Which of the crystals that contain lithium has the wanted effective electron mass?

Among 8 crystals that contain lithium, the one with an effective electron mass of 0.427 mₑ is to be found, to within 0.004 mₑ. The candidates are calculated one at a time in CP2K with rev-vdW-DF2.

For each candidate, the band gap has been calculated before. The values are as follows.

\begin{tabular}{lrr}
\hline
candidate & structure & band gap (eV) \\
\hline
BaLiBi & P-6m2 & 0.35 \\
CsLi2Cl3 & Cmcm & 5.38 \\
RbLiI2 & P4/mmm & 2.97 \\
LiAuH2S2 & Pm & 0.69 \\
LiInSeS & I2\_12\_12\_1 & 1.71 \\
RbLi3I4 & Pm-3m & 3.16 \\
LiGaS2 & I-42d & 2.75 \\
Li2Ga2SeS3 & C2 & 2.48 \\
\hline
\end{tabular}

In earlier results for crystals that contain lithium, crystals with a larger band gap mostly showed a larger effective electron mass. Candidates are therefore picked with this trend in mind.

The calculation is first made for BaLiBi, giving 0.067 mₑ.

The result lies below the target. For this reason RbLi3I4 is taken next, as its band gap is larger (3.16 eV). A value of 0.299 mₑ is obtained.

This result is too low, so a crystal with a larger band gap is chosen next: CsLi2Cl3, whose band gap is 5.38 eV. It gives 0.427 mₑ.

With this crystal the target is reached, so no further candidates need to be calculated.